Which of the crystals of space group P312 that contain oxygen has the wanted elastic constant C44

Problem: which of the 10 crystals of space group P312 that contain oxygen has an elastic constant C44 of 35.43 GPa, to within 1.00 GPa? The elastic constant C44 is calculated with PBE in VASP 6.6.1, one candidate at a time.

The following table lists the formation energy for each candidate, taken from earlier calculations.

```
candidate  formation energy (eV/atom)
CaNbAsO6                      -2.2733
LiPdClO6                      -0.1177
LiPtClO6                      -0.1766
BaNbAsO6                      -2.2914
KAuSeO6                       -0.5952
NbPbAsO6                      -1.8038
SrNbAsO6                      -2.2890
TaPbAsO6                      -1.8661
LiNiIO6                       -0.7545
CdMoSnO6                      -1.5837
```

We are guided by earlier results for crystals of space group P312 that contain oxygen: where the formation energy is higher, the elastic constant C44 is mostly lower.

1. The first candidate is LiPtClO6. Its elastic constant C44 comes out at 6.83 GPa.
2. Below target, so the next candidate has a lower formation energy. This is TaPbAsO6, at -1.8661 eV/atom, giving 34.87 GPa.

We have found the crystal matching 35.43 GPa, after two runs.